Searching crystals that contain selenium for a target volume per atom

The aim is to find a crystal among 12 crystals that contain selenium whose volume per atom is 25.803 Å³, accurate to 0.400 Å³. Candidates are run one at a time with PBEsol in GPAW. For every candidate, the mean atomic mass is known in advance and is listed below.

| candidate | structure | mean atomic mass (u) |
|---|---|---|
| Zn4Te3Se | I-42m | 90 |
| La4SeSO4 | P2/m | 73 |
| Ba2CaWSe6 | I4/m | 97 |
| Ga2Cu2SeS3 | I4/mmm | 55 |
| Sn2TeSeS2 | Pm | 85 |
| Sn5TeSe4 | C2/m | 104 |
| Cd3PbSe4 | Amm2 | 108 |
| Cs2CdSeSO6 | R3m | 53 |
| Sc2Ti2Se7 | C2/m | 67 |
| GaCuHg2Se3S | Cm | 100 |
| Ge4TeSeS2 | C2/m | 70 |
| MnCu2SnSe4 | I-42m | 77 |

Earlier results for crystals that contain selenium show that those with a higher mean atomic mass mostly have a larger volume per atom, which guides the choice.

The search begins with Ge4TeSeS2, giving 21.153 Å³.

The value falls short of the target, which points to a higher mean atomic mass. The next candidate is Zn4Te3Se, with 90 u, giving 26.353 Å³.

The linear estimate from the last two results is a mean atomic mass of about 88 u. The closest remaining candidate is Sn2TeSeS2, at 85 u, which gives 25.641 Å³.

The result meets the target of 25.803 Å³, so this is the crystal we wanted.